Calculations with PBEsol in Quantum ESPRESSO are used to answer one question: at which pressure does CoSi2 (fluorite) reach a minimum optical phonon frequency of 350 cm⁻¹, within 2 cm⁻¹? Only a fixed set of settings can be run: 0, 3, 6 and 12 GPa.

A first calculation at 12 GPa gives 378 cm⁻¹. The first setting tried was the outermost one available. The value it produced was too high. Only one direction is left open. The next run uses 6 GPa and returns 361 cm⁻¹.

From the last two points, a straight line predicts the target at roughly 2.1 GPa. At 3 GPa, the nearest available setting, we get 351 cm⁻¹. We are now within the tolerance, and the search is complete.